I ask which of 13 crystals that contain gallium has a minimum direct gap of 1.597 eV, within 0.200 eV, and calculate the minimum direct gap for one candidate at a time with LDA in Quantum ESPRESSO 7.5. I list the formation energy of each candidate as found in earlier calculations.

| candidate | formation energy (eV/atom) |
|---|---|
| GaIn3P4 (P-43m) | -0.25 |
| YScGaN3 (Imm2) | -1.46 |
| Al2GaSb3 (P3m1) | -0.14 |
| AlGaO3 (R3c) | -2.81 |
| Ga2InN3 (P3m1) | -0.52 |
| Ga2BP3 (P3m1) | -0.20 |
| AlGaO3 (C2/m) | -2.80 |
| GaAl3N4 (P-43m) | -1.53 |
| Li3AlGa2O6 (C2/m) | -2.57 |
| Al3GaIn2N6 (P3m1) | -0.76 |
| Ga3PN2 (Imm2) | -0.52 |
| NaGaSe2 (I4/mcm) | -0.83 |
| AlGaIn4N6 (P3m1) | -0.49 |

Earlier results for crystals that contain gallium show that those with a higher formation energy mostly have a smaller minimum direct gap, and I use this to guide the choice.

Al2GaSb3 comes first and gives 0.517 eV. The result stays under the target, so the next candidate should have a lower formation energy. For NaGaSe2, with -0.83 eV/atom, I get 1.584 eV. So this is the crystal the search was meant to find.